## Which strain along [100] under uniaxial stress gives SbO2 (C2/c) the band gap we want?

At which strain along [100] under uniaxial stress does the band gap of SbO2 (C2/c) reach 2.667 eV, within 0.005 eV? I answer this with SCAN calculations in VASP 6.6.1. For the structures themselves I relied on a prior relaxation with PBEsol. I can only run the calculations at -3, -1.5, 0, +1.5 and +3 %, so the answer must be picked from these settings.

I start at 0 % and get 2.632 eV.

The result falls short of the target, and a single run gives no direction. I therefore try +3 %, which yields 2.548 eV.

Drawing a straight line through the last two results, I expect the target near -1.2 %. I run the closest available setting, -1.5 %, and get 2.655 eV.

Still not far enough, although the direction is right. The run at -3 % gives 2.668 eV.

This meets the target of 2.667 eV within the tolerance, and the search stops.